# Matching a target minimum optical phonon frequency in LiInO2 (R-3m) by varying the strain along [0001] under uniaxial stress

For LiInO2 (R-3m), a minimum optical phonon frequency of 137.9 cm⁻¹ is wanted, within 3.0 cm⁻¹. The strain along [0001] under uniaxial stress that gives it is found from PET-OMAD-S calculations in UPET. Only the settings -1.5, -0.75, 0, +0.75 and +1.5 % are available for runs.

The starting point is 0 %. There, 122.7 cm⁻¹ is found. This is too low. From one run, the direction is not known. So a second run is made at -1.5 %. It gives 149.1 cm⁻¹. The target is placed at about -0.86 % by a straight line through the last two runs. The run at -0.75 %, the nearest setting, gives 136.3 cm⁻¹. This is within the tolerance, and the search ends.

The runs are collected in the table below. They are given in the order in which they were carried out.

| strain (%) | min. optical phonon at Γ (cm⁻¹) |
|---|---|
| 0 | 122.7 |
| -1.5 | 149.1 |
| -0.75 | 136.3 |